**Search over the biaxial strain in the (001) plane for a target volume per atom of MgHgS2 (P-4m2)**

The question addressed here was at which biaxial strain in the (001) plane the volume per atom of MgHgS2 (P-4m2) would equal 24.734 Å³ to within 0.030 Å³. It was answered with SevenNet-l3i5 calculations in SevenNet 0.13.0. The grid of settings comprised -2, -1, 0, +1 and +2 % only.

The search began at 0 %, where the value was 25.046 Å³. The run so far had given a value that was too high. The next setting, -1 %, was taken on the side indicated because stretching a crystal usually gives it more volume. It yielded 24.899 Å³. A straight line through the last two runs reached the target at about -2.1 %. The nearest available setting was -2 %, which gave 24.730 Å³. The value was within the tolerance, and the search was complete after three runs.

Each calculation reported in this section appears in the table below, in the order in which it was run.

```
strain (%),volume per atom (Å³)
0,25.046
-1,24.899
-2,24.730
```